A screen of crystals of space group C2/m for a target volume per atom

Among 14 crystals of space group C2/m, we look for one with a volume per atom of 14.09 Å³, within 0.60 Å³, calculating the volume per atom with PBE in SIESTA for one candidate at a time. The table below gives the mean atomic mass of each candidate, which is known beforehand.

```
candidate   mean atomic mass (u)
GaInSe3                       84
MgZnO2                        30
Ta3Al2C5                      66
Sc2S3                         37
Li3GaIn2O6                    35
K2MgHfO4                      43
Fe4NiPtIr2                   108
Ti5MoC6                       34
LiAg3Cl4                      59
MgSiO3                        20
CoRhIr2                      137
Hf3SnO8                       65
TaW6                         183
Te                           128
```

We are guided by earlier results for crystals of space group C2/m, in which a higher mean atomic mass mostly came with a larger volume per atom.

We begin with Ti5MoC6, whose volume per atom comes out at 10.20 Å³.

Since the value is too low, the next candidate should have a higher mean atomic mass. We chose LiAg3Cl4, with 59 u, and found 21.10 Å³.

Following a straight line through the previous two results, the target lies at a mean atomic mass of about 43 u. We therefore take K2MgHfO4, whose mean atomic mass of 43 u is closest among the rest, and obtain 14.04 Å³.

That result lies within the tolerance, which makes this crystal the one sought. The search took three runs in total.